The following runs, performed with LDA in CP2K 2026.2, seek the strain along [1-100] under uniaxial stress that brings the transverse strain of MoS2 (P6_3/mmc) to -0.32 %, with a tolerance of 0.03 %. Calculations are available only at the following settings: -1.6, -0.8, +0.8 and +1.6 %.

A first calculation at -0.8 % returns 0.17 %. So far the result is too high. It is known that a crystal that is stretched in one direction usually shrinks across it. The search therefore moves to +0.8 %, which yields -0.16 %.

The straight line defined by the last two runs meets the target at approximately +1.58 %. The next run is therefore made at +1.6 %, the nearest available setting, giving -0.32 %. With this result inside the tolerance, the search is complete after three runs.